Goal: a lattice parameter c of 14.091 Å (within 0.040 Å) for ZrTi5 (P-6m2), to be reached by adjusting the pressure. All runs used WC in Quantum ESPRESSO. We could run the calculations at 0, 5, 10 and 20 GPa, and at no other settings.

A first calculation at 0 GPa gave 14.154 Å. Since the value was too high and pressure usually shortens the lattice parameters, the setting was moved to 10 GPa. That run gave 13.822 Å.

Since the target fell between the runs at 0 GPa and 10 GPa, a run at 5 GPa was made next. Result: 13.975 Å. The search stopped without success. Runs at the neighbouring settings 0 GPa and 5 GPa fell on either side of the target, 14.091 Å, both outside the tolerance. 0 GPa was the closer, with 14.154 Å. By linear interpolation the target corresponded to about 1.8 GPa.